# Worked example: choosing among crystals that contain fluorine by band gap

Consider 15 crystals that contain fluorine. Using GLLB-SC in GPAW 26.7.0, we calculate the band gap candidate by candidate until one reaches 12.1 eV within 0.4 eV. Before these calculations, the structures were relaxed with r2SCAN, a different method. Before any calculation, the mean atomic mass of all candidates is known. It is listed below.

| candidate | mean atomic mass (u) |
|---|---|
| K2PbF6 (Fm-3m) | 44.38 |
| MgF2 (rutile) | 20.77 |
| LiF (rock salt) | 12.97 |
| NaBF4 (Cmcm) | 18.30 |
| SrBrF (P4/nmm) | 62.17 |
| Ca2NF (P-3m1) | 28.29 |
| CdF2 (fluorite) | 50.14 |
| Rb2KScF6 (Fm-3m) | 36.90 |
| MgF2 (Pa-3) | 20.77 |
| PbClF (P4/nmm) | 87.22 |
| Ba2HI2F (P-4m2) | 91.41 |
| PbClF (P6_3/mmc) | 87.22 |
| SnPbI2F2 (P4mm) | 102.95 |
| CdSnF6 (R-3) | 43.14 |
| SrF2 (P-62m) | 41.87 |

For crystals that contain fluorine, earlier results indicate that mean atomic mass and band gap mostly run against each other. A higher mean atomic mass tends to mean a smaller value of band gap, and we let this steer the search. First we calculate SrBrF and obtain a band gap of 8.9 eV. Since the result is too low, we choose Rb2KScF6, whose mean atomic mass of 36.90 u is lower. The calculation gives 12.0 eV. With this result the search ends, since the crystal matches the target of 12.1 eV.